We looked for the thickness of a film with (11-20) faces at which the mean nearest-neighbour distance of AlGaSbAs (R3m) comes to 2.4991 Å, give or take 0.0005 Å. All runs were done with SevenNet-0 in SevenNet. Runs exist for 6.3, 8.4, 10.5 and 12.6 Å and for no other settings.

The search begins at 8.4 Å, with a result of 2.5032 Å.

The target is lower than that, but one point isn't enough to know which way to go. A run at 6.3 Å gives 2.4993 Å.

This hits the target. The setting is 6.3 Å, with a value of 2.4993 Å, found in two runs.